I looked for a crystal with an electron affinity of 5.44 eV, within 0.04 eV, among 12 films that contain cadmium, working through them one at a time with PBEsol in VASP.

The table below lists the band gap of each candidate, taken from earlier calculations.

| candidate | crystal structure | film | band gap (eV) |
|---|---|---|---|
| K2ZnCdBi2(11-20) | P-6m2 | 4.8 Å | 1.01 |
| MgZnCdO3(100) | Imm2 | 6.7 Å | 1.10 |
| Zn2Cd3Se2S3(11-20) | R3m | 4.1 Å | 2.19 |
| Cd5Te4Se(010) | R3m | 4.5 Å | 1.96 |
| CdO(10-10) | wurtzite | 12.6 Å | 0.24 |
| CdBiS2Cl(001) | Pnma | 18.8 Å | 0.95 |
| ZnCd2Te2Se(11-20) | P3m1 | 6.6 Å | 1.50 |
| Mg3ZnCd2Te6(010) | Cm | 6.8 Å | 1.88 |
| Cd2TeS(11-20) | P3m1 | 4.3 Å | 2.33 |
| HgCdSe2(11-20) | P3m1 | 6.5 Å | 1.38 |
| MgCd4Te3Se2(100) | I-4m2 | 4.5 Å | 1.84 |
| Zn4CdSe5(11-20) | R3m | 8.1 Å | 1.73 |

Since earlier results for films that contain cadmium show that a larger band gap mostly comes with a smaller electron affinity, I let this guide the choice. I started with Cd2TeS(11-20), whose electron affinity came out at 3.46 eV. To bring the value up, the next candidate needed a smaller band gap, so I took CdBiS2Cl(001) (0.95 eV), which gave 4.08 eV. Being too low, the result pointed to a crystal with a smaller band gap. That was CdO(10-10), at 0.24 eV, with a result of 5.43 eV. This is therefore the crystal the search was meant to find, reached after three runs.